Finding the strain along [100] under uniaxial stress that gives Zr2Ru3MoSi3 (Amm2) a chosen transverse strain

For Zr2Ru3MoSi3 (Amm2) we are looking for the strain along [100] under uniaxial stress that gives a transverse strain of 0.36 %, with a tolerance of 0.08 %. The calculations use r2SCAN in VASP 6.6.1. Keep in mind that runs are possible only at -2, -1, +1 and +2 %, and at no other setting.

First we try +1 %. The result is −0.37 %. Here the physics tells us where to go: a crystal that is stretched in one direction usually shrinks across it. Our value is too low, so we step to −2 % and get 0.76 %. A straight line through the last two runs reaches the target at about −0.9 %. The nearest setting we can use is −1 %, and it gives 0.38 %. That meets the target: at −1 % the value is 0.38 %, close enough to 0.36 %. It took three runs in total.